**The biaxial strain in the (0001) plane at which In2SeS (P-6m2) reaches the band gap I was after**

My question here is simple: what biaxial strain in the (0001) plane brings the band gap of In2SeS (P-6m2) to 1.077 eV, give or take 0.040 eV? To find out, I ran r2SCAN+D3(BJ) calculations in VASP 6.6.1. Only the following settings could be computed: -2, -1, 0, +1 and +2 %.

The first calculation, at 0 %, comes out at 1.000 eV. That is too low, and one run does not tell me which way to go, so I tried -1 % next. It gives 1.191 eV. The search finishes without a match. The target of 1.077 eV falls between the results for the neighbouring settings -1 % and 0 %, yet both miss it by more than the tolerance. I would pick 0 %, at 1.000 eV, as the closest, and a straight line between the two results crosses the target at roughly -0.4 %.